**A prescribed volume per atom for Pd2Pt2Si3Ge (Pm) and the biaxial strain in the (001) plane required to reach it**

The biaxial strain in the (001) plane at which the volume per atom of Pd2Pt2Si3Ge (Pm) attains 15.182 Å³, to within 0.010 Å³, is to be determined. For this purpose, calculations are carried out with PET-OMAD-S using UPET 0.3.1. The settings open to calculation are restricted to -1, -0.5, 0, +0.5 and +1 %.

The starting point is −0.5 %, for which 14.979 Å³ is found.

The value obtained so far is too low. Since stretching a crystal usually gives it more volume, the next run is made at 0 %, which gives 15.046 Å³.

A straight line through the last two runs reaches the target at about +1.01 %. The nearest available setting is +1 %, which gives 15.183 Å³.

The deviation from the target of 15.182 Å³ is within the tolerance, so the search stops here, after three runs in all.